The question here is at which biaxial strain in the (0001) plane the band gap of HfSe2 (R-3m) comes to 1.007 eV, to within 0.040 eV. Calculations with r2SCAN+rVV10 in VASP are used to find it. We take the crystal structures as relaxed earlier with HSE06+D3. For this question, results are available only for -3, -1.5, 0, +1.5 and +3 %.

The first run, at 0 %, gives 0.711 eV.

That lies below the target. To see which direction helps, we add a run at -3 %, and obtain 0.258 eV.

By a linear estimate through the last two runs, the target lies near +2.0 %. The run at +1.5 %, the nearest available setting, gives 0.906 eV.

The direction was right, but the target is not yet reached. Going on to +3 %, we obtain 1.006 eV.

This is within the tolerance, so the search ends here.